We used VASP 6.6.1 with PBE to work out which share of Ge replaced by Si gave Ge2CSO (Cc) a formation energy of -0.49 eV/atom, allowing 0.03 eV/atom either way. Only the settings 0, 25, 50, 75 and 100 % are admissible for the calculations.

Our first try was at 100 %, which came out at -0.84 eV/atom. That first run, at the outermost setting, gave a value that was too low. Nothing lay past it, so we went the other way to 75 %, and the result was -0.67 eV/atom. The linear estimate from the last two runs put the target at about 49 %, so we went to 50 %, the nearest available setting. That gave -0.49 eV/atom. That landed within the tolerance, which ended the search.

Here are all the runs we just went through, in the order we did them.

```
share replaced (%)  formation energy (eV/atom)
100                                      -0.84
75                                       -0.67
50                                       -0.49
```